### A crystal with a chosen effective electron mass among crystals of space group P4/mmm

We search 10 crystals of space group P4/mmm for an effective electron mass of 0.668 mₑ, within 0.010 mₑ, calculating one candidate at a time with r2SCAN in GPAW. The table lists the band gap of every candidate, taken from earlier calculations.

| candidate | band gap (eV) |
|---|---|
| CsN3 | 4.217 |
| BaSrHfSnO6 | 2.622 |
| Li6SbAs | 1.214 |
| RbN3 | 4.275 |
| SrHfAl2O6 | 2.574 |
| Sr2Ti3PbO9 | 2.296 |
| KN3 | 4.092 |
| SrZrAl2O6 | 2.133 |
| Li2PdBr4 | 0.839 |
| YAl5N6 | 1.089 |

The choice of candidate follows a pattern seen earlier for crystals of space group P4/mmm. Where the band gap is larger, the effective electron mass is mostly larger as well. Starting with SrZrAl2O6, we obtain an effective electron mass of 0.653 mₑ. The last value is too low. A larger band gap points to Sr2Ti3PbO9, at 2.296 eV, which gives 0.662 mₑ. With a value this close to the target of 0.668 mₑ, this crystal is the answer, found after two runs.